The target is a mean nearest-neighbour distance of 2.376 Å ± 0.001 Å for SiGe (zinc blende). The strain along [001] under uniaxial stress is varied and each setting is evaluated with LDA in Quantum ESPRESSO. Calculations are available only at the following settings: -3.6, -2.4, -1.2 and 0 %.

An initial run at 0 % gives 2.380 Å.

It is known that stretching a crystal usually moves its atoms apart. As the value so far is too high, the search moves to -2.4 %, which gives 2.372 Å.

A linear fit to the two most recent results places the target near -1.2 %. At -1.2 %, the nearest setting available, the result is 2.376 Å.

This meets the target of 2.376 Å within tolerance, and the search stops.

The table below lists every run in the sequence in which it was carried out.

```
strain (%)  mean nearest-neighbour distance (Å)
0                                         2.380
-2.4                                      2.372
-1.2                                      2.376
```